Targeting a specified effective hole mass in MgPbS2 (P3m1) through control of pressure

This search seeks the pressure for which MgPbS2 (P3m1) has an effective hole mass of 0.615 mₑ, with a tolerance of 0.006 mₑ. Each run is an r2SCAN calculation performed in VASP. Calculations are available only at the following settings: 0, 2, 4 and 8 GPa.

Starting at 0 GPa, one obtains 0.660 mₑ.

The initial calculation was made at an extreme setting and produced a value above the target. This leaves only settings on one side, and the search proceeds to 4 GPa, for which the result is 0.586 mₑ.

A linear estimate from the last two runs places the target near 2.4 GPa. The closest setting available is 2 GPa, which yields 0.618 mₑ.

This value satisfies the tolerance, and the search therefore ends.